### Locating a wanted minimum direct gap among crystals of two elements

The question addressed here is which of 10 crystals of two elements has a minimum direct gap of 1.1 eV, within 0.2 eV. The minimum direct gap is calculated with r2SCAN in VASP for one candidate at a time. Structural relaxation had been performed earlier with PBE, and the resulting crystal structures were used as they were. The search can draw on the mean atomic mass, known for every candidate and set out in the table below.

\begin{tabular}{lrr}
\hline
candidate & structure & mean atomic mass (u) \\
\hline
SnS & Pnma & 75.4 \\
CdSe & zinc blende & 95.7 \\
Sc2O3 & P-3m1 & 27.6 \\
SiO2 & P2\_13 & 20.0 \\
Ca2Sn & Pnma & 66.3 \\
SnO2 & I-42d & 50.2 \\
TiO2 & I4\_1/amd & 26.6 \\
GaP & Pa-3 & 50.3 \\
In2O3 & P-3m1 & 55.5 \\
HfO2 & rutile & 70.2 \\
\hline
\end{tabular}

Earlier results for crystals of two elements show that those with a higher mean atomic mass mostly have a smaller minimum direct gap, and this trend guides the choice of candidates.

The search opens with TiO2, for which the minimum direct gap comes to 2.8 eV.

The result is too high, so a candidate with a higher mean atomic mass is needed, and SnO2, at 50.2 u, gives 2.8 eV.

The result lies above the target, so the next candidate should have a higher mean atomic mass. This is HfO2, whose mean atomic mass is 70.2 u, and it yields 4.4 eV.

Contrary to what the rule of thumb suggests, the value for HfO2 lies further from the target, and the mean atomic mass clearly does not account for everything. The search proceeds nonetheless. Because the value exceeds the target, CdSe is tried next, since its mean atomic mass of 95.7 u is higher. It returns 1.0 eV.

This is accordingly the crystal that the search set out to find.